**A target density among crystals that contain bromine**

The task: find one of 16 crystals that contain bromine whose density is 4.30 g/cm³, within 0.20 g/cm³. We calculate candidates one by one with r2SCAN+D3(BJ) in VASP 6.6.1.

Each candidate comes with a known mean atomic mass, listed below.

| candidate | structure | mean atomic mass (u) |
|---|---|---|
| CsSnBr3 | cubic perovskite | 98 |
| W4As4I3Br | Pm | 125 |
| Cs3BiSbBr9 | P3m1 | 103 |
| SbSBr | Pnma | 78 |
| CsKGe2Br6 | Pm | 80 |
| CsBr | rock salt | 106 |
| TeBr | C2/m | 104 |
| LiBr | wurtzite | 43 |
| Bi2BrClO2 | Imma | 94 |
| InCuBr4 | C2/m | 83 |
| TiBr3Cl | C2 | 65 |
| SnAsBr | P3m1 | 91 |
| BiBr3 | C2/m | 112 |
| PBr5 | P4/nmm | 72 |
| InBr3 | P2_1/c | 89 |
| K2CaH2Br2 | P4/mmm | 40 |

Earlier results for crystals that contain bromine show that those with a higher mean atomic mass mostly have a higher density. We use this to guide the choice.

The first candidate is Cs3BiSbBr9. Its density comes out as 4.55 g/cm³. The result lies above the target. The next candidate needs a lower mean atomic mass. We take CsSnBr3 (98 u) and get 4.19 g/cm³. This is the crystal we are looking for, so the search ends.